## Finding a target transverse speed of sound within crystals that contain indium

We search 9 crystals that contain indium for one with a transverse speed of sound of 1.721 km/s to within 0.060 km/s. Candidates are calculated one after another using PET-OMat-S in UPET. The table below lists the mean nearest-neighbour distance of the candidates, as obtained in earlier calculations.

```
candidate          mean nearest-neighbour distance (Å)
AlInBSb3 (Cc)                                     2.47
ZnIn2S4 (P-42m)                                   2.41
AlInTlAs3 (Cm)                                    2.56
Al5InAs5P (Cm)                                    2.46
MnInNiCu (P4/mmm)                                 2.64
ZrInCuBi (P4/nmm)                                 2.91
In7Au4Bi (Amm2)                                   2.88
GaIn3N4 (Amm2)                                    2.08
ScAlInBP4 (Cm)                                    2.23
```

Earlier results for crystals that contain indium show a tendency for the transverse speed of sound to be lower when the mean nearest-neighbour distance is larger. This is used to guide the selection.

The first candidate is Al5InAs5P, with a transverse speed of sound of 3.161 km/s. Because this is too high, the search moves to ZrInCuBi, a crystal with a larger mean nearest-neighbour distance of 2.91 Å. Its result is 1.732 km/s. The search thus ends with this crystal, which meets the target within the tolerance.